The task is to find, among 12 films that contain oxygen, one with an ionisation energy of 4.62 eV to within 0.20 eV. I run PBE+D3(BJ) in Quantum ESPRESSO for one candidate after another. For the structures, I used the result of a relaxation with PBE done before these runs.

From earlier calculations I already have the band gap for every candidate:

| candidate | crystal structure | film | band gap (eV) |
|---|---|---|---|
| Sr2CuO3(010) | Immm | 8.0 Å | 0.621 |
| GeO2(100) | rutile | 4.5 Å | 2.478 |
| Bi2SeO2(101) | I4/mmm | 11.2 Å | 1.341 |
| ZnSnO3(100) | C2/m | 19.0 Å | 0.568 |
| CsRbO(11-20) | – | 8 Å, Rb at the surface | 0.372 |
| Mg2SO(110) | P4/mmm | 19.4 Å | 3.063 |
| CsKO(11-20) | – | 8 Å, K at the surface | 0.438 |
| Ge6Sb2N4O3(110) | – | 9 Å, Sb at the surface | 0.426 |
| Al2O3(11-20) | R-3 | 4.8 Å | 3.404 |
| SiGeO4(100) | P-42_1m | 4.4 Å | 3.707 |
| CdO(110) | zinc blende | 3.6 Å | 1.053 |
| AlPO4(001) | P2_1 | 9.0 Å | 3.733 |

The choice follows what earlier results show for films that contain oxygen, namely that the ionisation energy tends to rise with the band gap.

The first candidate is Al2O3(11-20), with an ionisation energy of 6.90 eV.

The result is above the target. Next is GeO2(100), with a smaller band gap of 2.478 eV, which gives 8.57 eV.

With GeO2(100) the result went the wrong way, which shows that the band gap is not the only factor. I carry on. As the value lies above the target, CsRbO(11-20) is selected, having a smaller band gap of 0.372 eV. It gives 1.83 eV.

Linear estimate from the last two runs: a band gap of about 1.244 eV. Of those left, Bi2SeO2(101) (1.341 eV) is nearest and gives 4.56 eV.

With this crystal the search is complete after four runs.